Calculations with PBE in GPAW serve to find the thickness of a film with (11-20) faces that brings the electron affinity of ZnHg2SeS2 (P3m1) to 4.47 eV, to within 0.04 eV. Calculations are available only at 4.2, 6.2, 8.3 and 10.4 Å, so the answer must be chosen from these settings.

Starting at 10.4 Å gives 4.75 eV.

The value from the first run, made at a limiting setting, exceeds the target. The search therefore continues on the only side left, where 6.2 Å gives 4.47 eV.

The target of 4.47 eV is thereby reached within the tolerance, after two runs in total.